Which biaxial strain in the (010) plane puts the band gap of MgSiN2 (Pna2_1) at 5.517 eV, within 0.020 eV? Calculations with HSE06@PBE in GPAW settle it. The crystal structures used here were relaxed with PBEsol first. Runs are only available at 0, +1, +2 and +3 %.

Starting at +1 %: 5.398 eV. That is too low, and one run doesn't tell which way to go, so I tried +3 %: 5.147 eV. A linear estimate from the last two runs points to about +0.1 %, so I ran the nearest setting, 0 %: 5.507 eV. Close enough to 5.517 eV, so that ends the search after three runs.